This search runs through 10 films that contain fluorine one by one. It stops at an electron affinity of 2.8 eV, within 0.2 eV. All calculations use PBEsol in Quantum ESPRESSO 7.5.

Each candidate has a band gap from earlier calculations. These are listed below.

| candidate | crystal structure | film | band gap (eV) |
|---|---|---|---|
| K2GeF6(10-10) | P-3m1 | 19.5 Å | 5.97 |
| Li2AgF6(100) | P4_2/mnm | 9.5 Å | 0.29 |
| SrCaF4(11-20) | R-3m | 7.9 Å | 5.70 |
| YOF(100) | P4/nmm | 7.6 Å | 4.07 |
| BaCaF4(11-20) | R-3m | 6.2 Å | 5.36 |
| KSbF6(001) | Fm-3m | 4.5 Å | 5.48 |
| PbClF(100) | P4/nmm | 10.2 Å | 3.44 |
| CdF2(111) | fluorite | 15.6 Å | 3.03 |
| Mg3ClF5(110) | – | 10 Å, Cl at the surface | 2.76 |
| SrBrF(100) | P4/nmm | 4.2 Å | 4.82 |

Earlier results cover films that contain fluorine. In these, the electron affinity is mostly smaller where the band gap is larger. The search uses this as a guide.

1. The opening candidate, CdF2(111), yields 5.2 eV.
2. Too high. SrBrF(100), with a larger band gap of 4.82 eV, comes next. It yields 2.2 eV.
3. Fitting a straight line to the last two points gives a band gap of about 4.46 eV. YOF(100), at 4.07 eV, is the nearest match left. It yields 1.3 eV.
4. The rule of thumb fails for YOF(100). The result moved away from the target. The band gap is only a partial guide. To bring the result up, we pick a crystal with a smaller band gap, namely PbClF(100) (3.44 eV), and obtain 2.9 eV.

This crystal meets the target of 2.8 eV. The search stops.